At which biaxial strain in the (001) plane does SrTiO3 (cubic perovskite) have an electronic permittivity of 6.20? A deviation of up to 0.01 is accepted. The search uses PBE calculations run in VASP 6.6.1. Calculations can be performed at -4.5, -3, -1.5 and 0 % and at no other setting.

The search starts at 0 %. The result is 6.34. Run 1 used the outermost setting. The value was above the target. Settings past this end do not exist. The search therefore continues inward with -1.5 %. This run gives 6.29.

Drawing a straight line through the last two runs puts the target at about -4.2 %. The run is made at -4.5 %, as close as possible. It gives 6.20. This matches the target of 6.20 closely enough. The search ends.

The following table gives every run described so far. The rows follow the order in which the runs were made.

| strain (%) | electronic relative permittivity |
|---|---|
| 0 | 6.34 |
| -1.5 | 6.29 |
| -4.5 | 6.20 |